The share of Zr replaced by Hf is adjusted until the lattice parameter a of ZrAl3 (I4/mmm) lies within 0.001 Å of 5.654 Å. Each run uses SevenNet-0 as implemented in SevenNet 0.13.0. Runs could be carried out at 0, 25, 50, 75 and 100 % and at no other setting.

At 0 %, the result is 5.674 Å. The first run was made at an extreme setting. Its result was too high. This left only the settings on one side as candidates. The next choice was 25 %, which gave 5.668 Å. A linear estimate puts the target at roughly 83 %. The nearest setting, 75 %, gives 5.653 Å. This value is within the tolerance. The search ends after three runs.